# Which of the crystals of space group P6_3/mmc that contain cobalt meets a target transverse speed of sound

Among 10 crystals of space group P6_3/mmc that contain cobalt, one with a transverse speed of sound of 1.6 km/s, within 0.1 km/s, is sought. Each candidate gets a separate PET-OMat-S calculation in UPET.

For guidance, the mean atomic mass of each candidate is given here.

| candidate | mean atomic mass (u) |
|---|---|
| Nb2CrCo3 | 69 |
| Co3Ag | 71 |
| TiCoSn | 75 |
| Co2Mo | 71 |
| Nb2Co3Ru | 77 |
| CoCu3 | 62 |
| Nb2Co3Ni | 70 |
| Al3Co | 35 |
| Nb2MnCo3 | 70 |
| InCo2 | 78 |

In earlier results for crystals of space group P6_3/mmc that contain cobalt, those with a higher mean atomic mass mostly have a lower transverse speed of sound. The choice of candidate follows this trend. The first candidate is TiCoSn, with a transverse speed of sound of 2.2 km/s. Above the target. Next is InCo2, whose mean atomic mass is higher at 78 u, giving 1.6 km/s. With this result, the crystal sought is found after two runs.